Which of 12 crystals that contain silicon has a Young's modulus of 247.65 GPa, within 10.00 GPa? I calculate the Young's modulus with PBE in VASP, one candidate at a time.

For each candidate, the mean nearest-neighbour distance is known from earlier calculations and is given here.

| candidate | mean nearest-neighbour distance (Å) |
|---|---|
| Si9C (I-4) | 2.1437 |
| ZrSi (rock salt) | 2.6986 |
| SiO2 (P4_2/mnm) | 1.7752 |
| SiSn3O8 (R-3) | 1.9225 |
| WMoSi2Ge2 (P4mm) | 2.6420 |
| Ni2RuSi6 (I4/mmm) | 2.3722 |
| Si5Ge (P3m1) | 2.3740 |
| PdSi (NiAs type) | 2.5162 |
| Ti2Si3C5 (R3m) | 1.9249 |
| GeSiC2 (P6_3mc) | 1.9152 |
| Ta2SiGe (Pmmm) | 2.6263 |
| Mg2SiSnO6 (R3) | 1.8977 |

Earlier results for crystals that contain silicon show that those with a larger mean nearest-neighbour distance mostly have a lower Young's modulus. I use this to guide my choice.

The first candidate is SiO2. Its Young's modulus comes out as 484.27 GPa. Since the value is too high, I choose a crystal with a larger mean nearest-neighbour distance, namely PdSi at 2.5162 Å. Its result is 78.57 GPa. Fitting a straight line through the two latest results, I estimate a mean nearest-neighbour distance of about 2.2074 Å. No remaining crystal is closer than Si9C, with 2.1437 Å, which gives 178.24 GPa. The linear estimate from the last two results is a mean nearest-neighbour distance of about 1.8843 Å. Among the remaining crystals, Mg2SiSnO6 with 1.8977 Å is nearest, and its result is 227.37 GPa. After four runs, I end the search here. Going by the results so far and the rule I used to choose candidates, the crystal I am looking for should have a mean nearest-neighbour distance between 1.7752 Å and 1.8977 Å. None of the crystals I have not yet tried falls in that range. The closest I came was Mg2SiSnO6, with 227.37 GPa.